The aim is to find, among 10 crystals that contain ruthenium, one with a density of states near the Fermi level of 0.85 states/eV per atom to within 0.02 states/eV per atom. Candidates are calculated one after another using rSCAN in Quantum ESPRESSO. For the relaxation of the structures, which was done first, r2SCAN was used.

The mean atomic mass is already known for every candidate and is listed below.

```
candidate  structure  mean atomic mass (u)
Ni2RuSi6       P-3m1                    43
Ta2NbRu4W       P4mm                   130
TaAlNiRu        P4mm                    92
RuMo         WC type                    99
Ir2RuSi6       P-3m1                    73
Ru3Mo2         P-3m1                    99
RuMo2Si6       P-3m1                    51
TiAlNiRu        P4mm                    59
PtIrRuW         Pmm2                   168
Ru3Mo2          P3m1                    99
```

For crystals that contain ruthenium, earlier results indicate that the density of states near the Fermi level is mostly higher where the mean atomic mass is higher. This trend guides the choice.

The first candidate is Ni2RuSi6, with a calculated density of states near the Fermi level of 0.24 states/eV per atom. The value is below the target. Moving to a higher mean atomic mass, the search turns to Ta2NbRu4W (130 u), which gives 0.89 states/eV per atom. The value is above the target. Moving to a lower mean atomic mass, the search turns to RuMo (99 u), which gives 0.84 states/eV per atom. In total three runs were needed to find the crystal that was looked for.